Task: among 13 crystals of space group Pm, find one with a density of states near the Fermi level of 0.374 states/eV per atom, within 0.010 states/eV per atom. Each candidate is calculated in turn with PBE in CP2K. The table below gives the mean nearest-neighbour distance for each candidate. The values come from earlier calculations.

```
candidate    mean nearest-neighbour distance (Å)
Ni3PdPt2Si2                                2.401
HfTi2V2Si3                                 2.542
Pd2PtRuSi4                                 2.432
TaNiSiGe                                   2.451
PtIr3Ge4                                   2.500
In3Ag3PbSb                                 2.890
NiPdPt2Si4                                 2.396
NiPd2IrGe4                                 2.469
CoPtSiGe                                   2.356
Ni2PdSi4Ge                                 2.350
Zr4Al2SbP                                  2.696
Ni2PtIrSi4                                 2.355
Ni3PdSiGe3                                 2.380
```

Earlier results for crystals of space group Pm help here. In these, the density of states near the Fermi level is mostly higher when the mean nearest-neighbour distance is larger.

HfTi2V2Si3 is calculated first. Its density of states near the Fermi level is 0.801 states/eV per atom. Too high. Next is Ni2PdSi4Ge, whose mean nearest-neighbour distance is smaller (2.350 Å). The result is 0.364 states/eV per atom. This crystal fits. The search stops here.